Bulk modulus among crystals that contain titanium

Given 13 crystals that contain titanium, we look for one whose bulk modulus equals 154 GPa within 6 GPa, calculating candidates one by one with PET-OMat-S in UPET 0.3.1.

The table lists the volume per atom of every candidate, taken from earlier calculations.

| candidate | volume per atom (Å³) |
|---|---|
| Ti3WSi4 (Pm) | 14.63 |
| ZrTi2N3 (Cmcm) | 10.58 |
| ZrHf2Ti2N5 (Imm2) | 11.02 |
| Ti6NbCu4Mo (Pmmm) | 15.33 |
| Ti6CrGeC4 (P-6m2) | 12.23 |
| TiCuMo (P4/nmm) | 14.66 |
| ZrTiAg (P4/nmm) | 19.36 |
| LiTiFePt (F-43m) | 13.32 |
| Ti2V2Si3Ge (Fmm2) | 14.42 |
| TiCo2Hg (Heusler) | 14.00 |
| TiCo4Ni3Si4 (Pm) | 11.32 |
| Zr2Ti2CN3 (R3m) | 11.10 |
| TiW4 (C2/m) | 16.10 |

The choice is guided by a trend seen in earlier results for crystals that contain titanium: a larger volume per atom mostly comes with a lower bulk modulus.

The first run concerns Zr2Ti2CN3 and gives 245 GPa. The value exceeds the target, so the choice moves to a larger volume per atom. Ti6NbCu4Mo (15.33 Å³) gives 126 GPa. A linear estimate based on the last two runs points to a volume per atom of about 14.33 Å³. Ti2V2Si3Ge, at 14.42 Å³, is the nearest remaining choice and gives 142 GPa. Drawing a straight line through the last two points gives a target volume per atom of about 13.74 Å³. The candidate closest to this is TiCo2Hg, with 14.00 Å³. It yields 155 GPa. This is the required crystal. The search took four runs.